Which of 12 crystals of space group Imm2 that contain germanium has a maximum zone-centre phonon frequency without LO shift of 433 cm⁻¹, within 8 cm⁻¹? The maximum zone-centre phonon frequency without LO shift is calculated for one candidate at a time. The calculations use PET-OMAD-S in UPET 0.3.1.

For each candidate, the volume per atom has already been calculated. The values are collected below.

```
candidate    volume per atom (Å³)
Si3Ge4Sn2C                  21.16
CaZrSi2Ge2                  19.51
SrZrSi2Ge2                  20.59
BaZrSi2Ge2                  21.63
Si3Ge3Sn4                   26.30
SiGe5                       22.23
Si7Ge3                      20.71
GeSb2Te2S2                  27.27
Si2GeSnC2                   14.89
Si4Ge5Sn                    22.47
SiGe3Sn2                    26.01
GeSb2Te2Se2                 28.44
```

Earlier results cover crystals of space group Imm2 that contain germanium. In them, the maximum zone-centre phonon frequency without LO shift is mostly lower where the volume per atom is larger. This helps decide which candidate to try.

First comes Si2GeSnC2. Its result is 743 cm⁻¹. This lies above the target. A larger volume per atom should help. Si4Ge5Sn is taken next, with a volume per atom of 22.47 Å³. The result is 392 cm⁻¹. The last two results define a straight line. That line meets the target at a volume per atom near 21.58 Å³. So BaZrSi2Ge2 is next, at 21.63 Å³. It yields 428 cm⁻¹. The search ends here. This crystal is the one sought.